This entry follows a search through 10 crystals that contain ruthenium for a density of states near the Fermi level of 0.20 states/eV per atom, within 0.01 states/eV per atom. Each candidate is calculated in turn with r2SCAN, using the unnamed plane-wave code. The crystal structures were relaxed with PBE before these calculations. We already have the mean atomic mass for all candidates, as shown here:

| candidate | structure | mean atomic mass (u) |
|---|---|---|
| ZnRuBiP | R3m | 101.60 |
| La2AlRuO6 | I4/m | 50.19 |
| NiRuSiSn | Pmn2_1 | 76.64 |
| CoNiRuGe6 | P3m1 | 72.72 |
| Sr2HfRuO6 | C2/m | 55.08 |
| TiRu2BiO6 | R3 | 55.50 |
| Sr2RuSnO6 | P4/mmm | 49.10 |
| Ni3RuSi4 | Pm | 48.69 |
| RuBiO3 | R3m | 71.61 |
| NiCu2Ru | Cm | 71.71 |

For crystals that contain ruthenium, earlier results point to a rule: a higher mean atomic mass usually means a higher density of states near the Fermi level. That guides the choice of candidates.

The first candidate is TiRu2BiO6, with a density of states near the Fermi level of 0.45 states/eV per atom. Since that is too high, we pick Ni3RuSi4, whose mean atomic mass is lower at 48.69 u. Its result is 0.21 states/eV per atom. This is the crystal the search was after, found after two runs.